**Adjustment of the volume per atom of Cu2IN (I-4m2) through the pressure**

Runs at different values of the pressure were performed with PET-OMAD-S in UPET in order to bring the volume per atom of Cu2IN (I-4m2) to 18.1 Å³, within 0.1 Å³. The settings accessible to the calculations are restricted to 0, 2, 4, 6 and 8 GPa.

A first run at 0 GPa gives 19.3 Å³.

Because pressure lowers the volume per atom, and the current value is too high, the search was moved to 2 GPa. There, 18.9 Å³ was obtained.

The last two runs define a straight line that meets the target near 6.0 GPa. The closest setting that can be used is 6 GPa, which gives 18.1 Å³.

This result meets the target within the tolerance. The search was accordingly concluded, three runs having been made in all.